The task is to find the share of N replaced by As at which the Young's modulus of GaN (wurtzite) reaches 227.2 GPa, within 9.0 GPa. This is determined by calculations with PET-MAD-S 1.6 in UPET 0.3.1. Settings other than 0, 16.7, 66.7, 83.3 and 100 % cannot be run.

A first calculation at 100 % yields 99.7 GPa. The first run used a setting at one end of the range, and its result was too low. Only settings on one side of it remain, so 66.7 % is run next. It gives 138.3 GPa. Continuing in the same direction, a run at 16.7 % gives 224.1 GPa. The deviation from the target is within the tolerance, which ends the search.

The runs described above are listed below in the order in which they were performed.

```
share replaced (%),Young's modulus (GPa)
100,99.7
66.7,138.3
16.7,224.1
```